The goal is a crystal with a band gap of 0.785 eV, within 0.100 eV. The candidates are 14 crystals that contain cadmium. We compute them one after another with revTPSS in VASP. All structures had been relaxed with PBE before these calculations. For guidance, the known mean atomic mass of each candidate appears below.

```
candidate     structure  mean atomic mass (u)
Cr2CdS4          spinel                  49.2
Cd4TeS3            Amm2                  84.2
Li2CdSiO4        C222_1                  27.3
Cd5Te3Se2            Cm                 110.3
ScCd3Ag4          Im-3m                 101.7
Al2In2CdHgO8         Pm                  51.8
ZnCdO2            P-4m2                  52.4
CdPb3Te2S2       P4/mmm                 131.7
ZnAl4CdO8         F-43m                  29.6
Cd2CoTeO6         Fm-3m                  50.7
Mg2ZnCdO4           R3m                  36.3
CdSn2Pb3Te6        Amm2                 144.8
CdCo2Hg         Heusler                 107.7
Al3InCd2O8         R-3m                  39.2
```

Earlier results for crystals that contain cadmium show that a higher mean atomic mass mostly goes with a smaller band gap. This trend guides the choice of candidates. The first candidate is ZnCdO2. Its band gap comes out as 0.000 eV. Since the value is below the target, we try Li2CdSiO4, with a lower mean atomic mass of 27.3 u. This gives 2.917 eV. A linear estimate from the last two results suggests a mean atomic mass near 45.6 u. The closest remaining candidate is Cr2CdS4, with 49.2 u. Its result is 0.768 eV. This crystal is therefore the one sought, and the search ends.